## TaNbV3Mn (R3m): determination of the biaxial strain in the (0001) plane that yields a target volume per atom

This section describes a search for the biaxial strain in the (0001) plane that brings the volume per atom of TaNbV3Mn (R3m) to 14.416 Å³, with a tolerance of 0.030 Å³. All runs use PBE in GPAW. Runs are restricted to the settings -2, -1, 0, +1 and +2 %.

The first run is made at 0 % and gives 14.718 Å³.

So far the result is too high. It is known that stretching a crystal usually gives it more volume. The search is therefore moved to -2 %, and 14.418 Å³ is obtained. The target is thereby met within the tolerance, so no further runs are made.